Calculations with PBE+D3(BJ) in VASP are made, candidate by candidate, to find which of 15 crystals that contain selenium reaches a minimum direct gap of 0.150 eV within 0.030 eV.

Values of volume per atom from earlier calculations are available for all candidates. They are given below.

```
candidate	structure	volume per atom (Å³)
ZrHfSe2S2	P3m1	22.97
ZrHfSnSe6	P3m1	24.79
ZrHfSeS3	Pm	22.40
Bi4Se5S	C2/m	27.71
ZnSe	P4/nmm	21.53
PtSn3Se3S5	Pm	22.29
CaSbSe3	R-3	28.82
HgSe	P3_221	25.92
W4TeSe7	Pm	20.45
Zn8Se3S5	P3m1	20.62
Bi2TeSeO	R3m	24.83
Mo4SeS7	Pm	17.58
Cu2WSe2S2	Fmm2	21.61
Ga3In5Se5S3	Pm	26.40
Mo2SeS3	Imm2	17.89
```

A trend is known from earlier results for crystals that contain selenium: a larger volume per atom mostly goes with a smaller minimum direct gap. It is applied here to guide the choice.

A value of 0.997 eV is calculated for the first candidate, W4TeSe7. A larger volume per atom is sought because the last value is too high. The candidate Bi4Se5S (27.71 Å³) is taken and gives 0.148 eV. This is the crystal that was looked for. The search is concluded after two runs.